Crystals that contain germanium: screening by band gap

The band gap of 10 crystals that contain germanium is calculated one candidate at a time, with r2SCAN in VASP, until one comes within 0.2 eV of 5.0 eV. The structures used here had been relaxed previously with a separate method, LDA. The mean atomic mass of each candidate is already known and is listed below.

| candidate | mean atomic mass (u) |
|---|---|
| WMoSi3Ge (P4mm) | 72.8 |
| MgIn2GeO6 (P-6m2) | 42.3 |
| MgGeSn2N4 (I-4) | 48.8 |
| RuGe (P2_13) | 86.8 |
| GaInCd3GeO8 (Cm) | 51.6 |
| SiGeO4 (C2) | 27.5 |
| SrGe2 (P6/mmm) | 77.6 |
| HfSi4GeN8 (R3m) | 34.0 |
| SnGeSiC (P3m1) | 57.9 |
| Mg2ZrGeO6 (R3) | 30.8 |

For crystals that contain germanium, a higher mean atomic mass has in earlier results usually been accompanied by a smaller band gap. The next candidate was selected accordingly.

MgIn2GeO6 is calculated first and gives 0.4 eV.

Since the result is too low, Mg2ZrGeO6 is chosen next for its lower mean atomic mass of 30.8 u. Its calculated value is 4.9 eV.

This crystal is therefore the one sought.